**Search over biaxial strain in the (001) plane for a prescribed mean nearest-neighbour distance of ScZr3Si4 (Imm2)**

Calculations with PBE in GPAW 26.7.0 are carried out at several settings of biaxial strain in the (001) plane in order to determine where the mean nearest-neighbour distance of ScZr3Si4 (Imm2) reaches 2.6145 Å, within 0.0010 Å. Runs can be carried out at 0, +1, +2 and +3 % only.

The first run, at 0 %, gives 2.6002 Å. The present value is too low. As stretching a crystal usually moves its atoms apart, the appropriate next setting is +1 %. The calculation at this setting gives 2.6095 Å.

Fitting a straight line to the two most recent runs gives an estimate of about +1.5 %. The nearest setting that can be used is +2 %, where the result is 2.6151 Å. This is sufficiently close to 2.6145 Å, and the search concludes at this point.